Which biaxial strain in the (0001) plane gives AlCu (WC type) a density of 5.816 g/cm³ within 0.009 g/cm³? Runs with PBEsol+D3(BJ)-ATM in the unnamed plane-wave code answer this. The available settings are limited to 0, +0.8, +1.6 and +2.4 %.

At +1.6 % the value is 5.756 g/cm³.

The value so far is too low. Since stretching a crystal usually lowers its density, the next setting is 0 %, which gives 5.880 g/cm³.

A straight line through the last two results points to about +0.83 %. The nearest setting, +0.8 %, gives 5.818 g/cm³.

That matches 5.816 g/cm³ within tolerance, and the search stops here, after three runs.